**Screening of crystals that contain oxygen for a wanted band gap**

A band gap of 1.53 eV, to within 0.10 eV, is the aim of a search among 13 crystals that contain oxygen. Candidates are calculated one at a time with PBE+D3 in CP2K 2026.2.

The mean nearest-neighbour distance of each candidate is known from earlier calculations and is listed below.

<table>
<tr><th>candidate</th><th>mean nearest-neighbour distance (Å)</th></tr>
<tr><td>NaNO3 (R-3c)</td><td>1.4963</td></tr>
<tr><td>LaGaO3 (Imma)</td><td>2.0787</td></tr>
<tr><td>SeO2 (Pmc2_1)</td><td>1.7107</td></tr>
<tr><td>GeO2 (P6_222)</td><td>1.7523</td></tr>
<tr><td>Al2SiO5 (P-1)</td><td>1.7273</td></tr>
<tr><td>K2InTlSe2O2 (Pmm2)</td><td>2.4191</td></tr>
<tr><td>SrSnO3 (cubic perovskite)</td><td>2.2305</td></tr>
<tr><td>LaCuSeO (P4/nmm)</td><td>2.4508</td></tr>
<tr><td>Si3Bi2O9 (P6_3/m)</td><td>1.7159</td></tr>
<tr><td>Ca2O (R-3m)</td><td>2.4673</td></tr>
<tr><td>CsO2 (I4/mmm)</td><td>1.9180</td></tr>
<tr><td>RbInCu2O4 (Amm2)</td><td>2.0138</td></tr>
<tr><td>SO3 (R-3c)</td><td>1.6947</td></tr>
</table>

The choice is guided by earlier results for crystals that contain oxygen, in which those with a larger mean nearest-neighbour distance mostly have a smaller band gap. As the first candidate, Ca2O is calculated, and its band gap comes out as 0.00 eV. As the value is too low, SrSnO3 is calculated next, its mean nearest-neighbour distance being smaller at 2.2305 Å. The result is 0.66 eV. Linear estimation from the last two results gives a mean nearest-neighbour distance of about 1.9184 Å. The nearest remaining candidate, CsO2 (1.9180 Å), is calculated and gives 0.00 eV. With CsO2, the search moves away from the target despite the rule of thumb, indicating that the mean nearest-neighbour distance is not all that counts. Further candidates are considered. As the value is too low, SO3 is calculated next, its mean nearest-neighbour distance being smaller at 1.6947 Å. The result is 1.56 eV. A value of 1.56 eV is obtained for SO3, which meets the target. In total, four runs were made.